### Worked example: finding the pressure at which CaO (rock salt) reaches a chosen density

In this exercise we ask at which pressure the density of CaO (rock salt) reaches 3.557 g/cm³, within 0.010 g/cm³. We answer it with r2SCAN calculations in VASP. Keep in mind that results can be obtained for 0, 4, 8 and 12 GPa only, so those are the settings we can check.

At 4 GPa, the first calculation gives 3.457 g/cm³. With the result too low, we use a piece of physics: pressure raises the density. That puts the next setting at 8 GPa, and the calculation gives 3.556 g/cm³. That is within the tolerance of the target, so no further runs are needed.